The question here is which biaxial strain in the (0001) plane gives SiGe3 (P3m1) a minimum direct gap of 1.498 eV, within 0.030 eV. It is answered by a series of PBEsol0 calculations in PySCF. Structural relaxation was done separately, with LDA, before the properties were calculated. Calculations are available only at the settings -1.5, -0.75, 0, +0.75 and +1.5 %.

A first calculation at 0 % gives a value of 1.636 eV. Since the result is too high and its dependence on the setting is not yet known, a second calculation is made at -1.5 %, giving 1.913 eV.

A straight line fitted to the previous two runs crosses the target at about +0.75 %. The next calculation uses the closest available setting, +0.75 %, and yields 1.499 eV. That result is within the tolerance, and the search is complete after three runs.